### Searching crystals that contain indium for a given Young's modulus

Which of 11 crystals that contain indium has a Young's modulus of 71.32 GPa, within 8.00 GPa? To answer this, the candidates are calculated one at a time with PBE in CP2K 2026.2. For each candidate, the mean nearest-neighbour distance is already known from earlier calculations. The following table gives these values.

| candidate | mean nearest-neighbour distance (Å) |
|---|---|
| AlInO3 (R3m) | 1.96 |
| In2ICl (P4/mmm) | 3.40 |
| InN (rock salt) | 2.37 |
| Al2GaInSb4 (I-42m) | 2.72 |
| InAg3O2 (R-3m) | 2.15 |
| InSb (wurtzite) | 2.88 |
| InAs (wurtzite) | 2.68 |
| GaInHgTe4 (I-4) | 2.74 |
| Li2AlInSe4 (I-4) | 2.49 |
| ScInO3 (R3) | 2.11 |
| AlInSbAs (Pmm2) | 2.62 |

Earlier results for crystals that contain indium show that those with a larger mean nearest-neighbour distance mostly have a lower Young's modulus. This guides the choice. The first calculation is for InAs. Its Young's modulus is 62.39 GPa. The value is too low. So the search moves to a smaller mean nearest-neighbour distance. The next candidate is AlInSbAs (2.62 Å), which gives 68.37 GPa. This is the crystal that was looked for. The search ends here.